Here we want to know what pressure brings the lattice parameter b of CoWP (Pnma) to 3.70 Å, within a tolerance of 0.01 Å. Each step is a calculation with PBE using GPAW. For this question, the allowed settings are 0, 3, 6 and 12 GPa. A run at any other setting is not possible.

Our first try is at 0 GPa, and it gives 3.76 Å. So far the value is too high. Since pressure usually shortens the lattice parameters, the next setting should lie on the side this points to, so we try 6 GPa. It gives 3.73 Å. Next, we draw a straight line through the last two points. It meets the target near 12.0 GPa, so we run at 12 GPa, the closest setting, and get 3.70 Å. The run at 12 GPa gives 3.70 Å, close enough to 3.70 Å. We can stop here after three runs.